The task is to find, among 11 crystals of three elements, a crystal with a maximum zone-centre phonon frequency without LO shift of 279 cm⁻¹ within 20 cm⁻¹. We use PBE in VASP 6.6.1 and treat the candidates one by one.

The starting point is the volume per atom of each candidate, which earlier calculations supply as follows.

| candidate | structure | volume per atom (Å³) |
|---|---|---|
| ZrGeO4 | P-42_1m | 11.41 |
| TiCrN2 | P4/mmm | 9.26 |
| Sr3Se2S | P-6m2 | 30.27 |
| AlInTe3 | P6_3/mmc | 32.46 |
| KCaF3 | cubic perovskite | 18.00 |
| Nb3ZnNi | I4mm | 15.98 |
| WSiAs | P4/nmm | 15.70 |
| Li2SnF6 | P-31m | 11.29 |
| CdHgS2 | P3m1 | 26.57 |
| ZnAl2Se4 | I-4 | 24.85 |
| TaNbB2 | R-3m | 12.20 |

The choice of the next candidate follows a trend seen in earlier results for crystals of three elements: a larger volume per atom mostly comes with a lower maximum zone-centre phonon frequency without LO shift. We take TaNbB2 first and obtain a maximum zone-centre phonon frequency without LO shift of 684 cm⁻¹. This result is too high, so we turn to a crystal with a larger volume per atom: Sr3Se2S, whose volume per atom is 30.27 Å³. It gives 256 cm⁻¹. The last two results, joined by a straight line, point to a volume per atom of about 29.30 Å³. Of the candidates left, CdHgS2 (26.57 Å³) comes closest, and its calculation returns 274 cm⁻¹. The result meets the target of 279 cm⁻¹, so this crystal is the one sought.